Calculations with PBEsol in SIESTA 5.4.2, done for one candidate at a time, are used to find which of 11 crystals of three elements has an effective electron mass of 0.120 mₑ, within 0.030 mₑ. Structural relaxation preceded the calculations and was done with PBE.

From earlier calculations, the minimum direct gap of every candidate is already known, as listed below.

```
candidate	minimum direct gap (eV)
ScAlO3 (cubic perovskite)	2.267
CaY2S4 (spinel)	2.367
B3P2N (P3m1)	0.589
Al2AsP (P3m1)	1.749
YGaO3 (I4/mcm)	3.598
Ga2SiO5 (Pnma)	3.023
Al3BiO6 (Cm)	1.591
Ge3Sn3N8 (P-6)	0.500
GaInP2 (Cm)	0.735
Al2Ga3P5 (I-4m2)	1.450
GaInO3 (I4/mcm)	0.324
```

Among crystals of three elements, a larger minimum direct gap has mostly gone with a larger effective electron mass in earlier results, and the search uses this as a guide. The first candidate is Ga2SiO5, with an effective electron mass of 0.331 mₑ. With the value above the target, CaY2S4 is tried next for its smaller minimum direct gap of 2.367 eV. The result is 0.506 mₑ. With CaY2S4, the result moved away from the target, so factors other than the minimum direct gap play a part. The search goes on. For Al2Ga3P5, chosen for its smaller minimum direct gap of 1.450 eV after a result that was too high, the calculation gives 0.314 mₑ. According to a straight line through the last two results, the target corresponds to a minimum direct gap near 0.523 eV. Ge3Sn3N8, whose minimum direct gap of 0.500 eV is closest among those left, yields 0.143 mₑ. The target of 0.120 mₑ is met within the tolerance by this crystal, and no further candidates are needed.